### Which biaxial strain in the (001) plane brings the density of GeO2 (rutile) to a set value?

You vary the biaxial strain in the (001) plane for GeO2 (rutile) until its density comes to 6.10 g/cm³ within 0.01 g/cm³. The calculations run in VASP with PBEsol. Only the settings -1, -0.5, 0, +0.5 and +1 % are available for runs.

A first calculation at -1 % gives 6.23 g/cm³. So far the result is too high. We know that stretching a crystal usually lowers its density. This tells us which side to search, and the next run uses 0 %, which gives 6.14 g/cm³. Drawing a straight line through the last two results puts the target near +0.44 %. The run at +0.5 %, the nearest setting, gives 6.10 g/cm³. This lies within the tolerance, so the search stops.

Here are all the runs so far, listed in the order in which they were done.

```
strain (%)	density (g/cm³)
-1	6.23
0	6.14
0.5	6.10
```